Using Stillinger-Weber in LAMMPS, we vary the share of S replaced by Se for Mo2TeS3 (single layer) until its film height comes to 3.719 Å, within 0.005 Å. The set of possible settings is limited to 0, 16.7, 66.7, 83.3 and 100 %.

Our first run is at 0 %. It yields 3.813 Å. Since the first run already used a setting at the edge of the range and gave too high a value, only one direction is left. The run with 66.7 % gives 3.745 Å. From the last two runs, a linear estimate places the target at about 92 %. At 100 %, the nearest available setting, we obtain 3.708 Å. A linear estimate from the last two runs puts the target near 90 %. We run at 83.3 %, the closest setting available, and get 3.721 Å. This is within the tolerance, so the search ends here.